It is to be determined at which thickness of a hydrogen-capped film with (110) faces the band gap of C (diamond) reaches 1.97 eV, within 0.01 eV. This is answered by calculations with PBEsol in GPAW. No setting other than 3.8, 10.1, 16.4 and 22.7 Å can be used in a run.

The initial setting is 3.8 Å, for which the calculation gives 2.76 eV. Because the first run was placed at the end of the available range and its value was too high, the search is restricted to the settings on one side. The next run uses 16.4 Å, and 2.00 eV is obtained. Moving on in the same direction, a run at 22.7 Å is made, giving 1.97 eV. With this result inside the tolerance, the search is complete after three runs.